**Finding the thickness of a film with (110) faces that gives InAs (zinc blende) a chosen minimum direct gap**

We want to know at which thickness of a film with (110) faces the minimum direct gap of InAs (zinc blende) comes to 1.009 eV, allowing a deviation of 0.010 eV. Calculations with revTPSS in VASP give the answer. Before these calculations, the structures had been relaxed with another method, r2SCAN. The runs can only be made at the following settings: 4.3, 6.5, 8.6 and 10.8 Å.

We start at 4.3 Å. This gives 1.712 eV.

The first run was made at an extreme setting, and the result was above the target. This leaves settings on one side only. We therefore try 8.6 Å next and obtain 0.975 eV.

Between 4.3 Å and 8.6 Å, the value passes the target. So the next run is at 6.5 Å, and it yields 1.003 eV.

That is close enough to 1.009 eV, and no further runs are needed.